I looked for the share of Cl replaced by I at which LiCl (rock salt) has a mean nearest-neighbour distance of 2.93 Å, allowing 0.02 Å either way, and used r2SCAN in GPAW for every run. The available settings are 0, 12.5, 87.5 and 100 %. No runs are possible between or beyond these values.

My first run was at 12.5 %. It gave 2.59 Å.

The value is too low, and one run alone does not show the direction. A second run at 100 % gave 3.02 Å.

The last two runs put the target at about 82 % on a straight line. At 87.5 %, the nearest available setting, I got 2.92 Å.

Since this lies within the tolerance, no further runs were needed. The search took three runs in total.